Searching crystals that contain tin for a target effective electron mass

The question here is which of the 9 crystals that contain tin comes to an effective electron mass of 0.537 mₑ, to within 0.020 mₑ. Calculations are done one candidate at a time, with rev-vdW-DF2 in Quantum ESPRESSO. Earlier calculations give the following values of band gap for the candidates:

```
candidate,band gap (eV)
ZrHfSn2Se4S4 (P3m1),0.46
CaSnCl4 (P4/nmm),2.81
V2Sn3O8 (C2),1.99
SnBr4 (P2_1/c),2.21
PtSn2SeS5 (P3m1),0.49
Ge3SnI8 (P3m1),1.59
SnPbCl4 (C2/m),2.43
Sn8TeO7 (Cm),1.02
ZrSn4Se2S8 (P3m1),0.57
```

For crystals that contain tin, earlier results link a larger band gap to a larger effective electron mass in most cases, so candidates were chosen with this in mind.

Starting with CaSnCl4, the calculated effective electron mass is 0.628 mₑ. To bring the value down, a candidate with a smaller band gap is needed. SnPbCl4, whose band gap is 2.43 eV, gives 0.784 mₑ. The result for SnPbCl4 moved away from the target, against the rule of thumb, so band gap does not decide the matter on its own. The search continues. As the result exceeds the target, the next candidate has a smaller band gap. V2Sn3O8 (1.99 eV) yields 1.588 mₑ. V2Sn3O8 did not follow the expected tendency and moved away from the target, so band gap is only a partial guide. Further candidates follow. With the result too high, the next choice is ZrHfSn2Se4S4, which has a smaller band gap (0.46 eV). The calculation gives 0.524 mₑ. The result for ZrHfSn2Se4S4, 0.524 mₑ, satisfies the target, and the search ends after four runs.